### Determination of the share of Si replaced by Sn that gives Si3GeO8 (P2/m) a specified bulk modulus

The task is to determine the share of Si replaced by Sn at which the bulk modulus of Si3GeO8 (P2/m) reaches 223.39 GPa, within 4.00 GPa. This is addressed by calculations with PBEsol in the unnamed plane-wave code. Only the following settings can be evaluated: 0, 33.3, 66.7 and 100 %.

The search begins at 0 %, which gives 275.65 GPa. The opening run was placed at the end of the range and returned a value above the target. This leaves candidate settings on one side only. The run at 66.7 % follows and yields 224.71 GPa. This meets the tolerance, and the search is complete after two runs.